At which biaxial strain in the (110) plane does the volume per atom of CaLaSn6 (P4/mmm) reach 26.35 Å³, within 0.06 Å³? This is answered by calculations with PET-OMAD-S in UPET. For this question, the available settings are -2, -1, 0, +1 and +2 % only.

A first calculation at +2 % gives 26.78 Å³. Result so far: too high. Physical basis for the next step: stretching a crystal usually gives it more volume. Next setting: 0 %, giving 26.16 Å³. The last two results, joined by a straight line, meet the target at about +0.6 %. At +1 %, the available setting closest to this, the result is 26.46 Å³. No setting meets the target. The target of 26.35 Å³ lies between the results for 0 % and +1 %, which are neighbouring settings, but neither result is within the tolerance. The closest is +1 %, with 26.46 Å³. A straight line between the two results reaches 26.35 Å³ at about +0.6 %.